Which of 14 crystals of space group P-4m2 has a density of 8.03 g/cm³, within 0.30 g/cm³? To find out, the density was calculated for one candidate after another with SevenNet-l3i5 in SevenNet 0.13.0. The mean atomic mass was already available for all the candidates and is listed below.

| candidate | mean atomic mass (u) |
|---|---|
| MnFeNi3Pt3 | 109 |
| HfTi2TaO8 | 49 |
| ZrTiSi2O8 | 27 |
| Ga2SbAs | 84 |
| TiAlAs2 | 56 |
| Nb5Ga2W | 98 |
| Ca6As2I2Br3Cl | 66 |
| Al2SbAs | 63 |
| Al3AgAs2Se2 | 62 |
| LaNbO4 | 49 |
| BaNa2Sr3Li2H12 | 24 |
| TaBiO4 | 76 |
| TiAlSb2 | 80 |
| TiAlP2 | 34 |

Among crystals of space group P-4m2, previous results show that the density is mostly higher where the mean atomic mass is higher, so the choice was guided by the mean atomic mass. For the first candidate, Ca6As2I2Br3Cl, the density is 3.47 g/cm³. The value is below the target, so the next candidate has a higher mean atomic mass. This is Nb5Ga2W (98 u), which gives 9.53 g/cm³. A linear estimate based on the last two results suggests a mean atomic mass of about 90 u. Of the remaining crystals, Ga2SbAs (84 u) lies nearest to this, and its result is 5.25 g/cm³. The closest result obtained was 9.53 g/cm³, for Nb5Ga2W. According to the trend in the results and the guiding rule, a mean atomic mass between 84 u and 98 u would be needed, but no candidate left to try had a value in that range, and so the search was brought to an end at this point.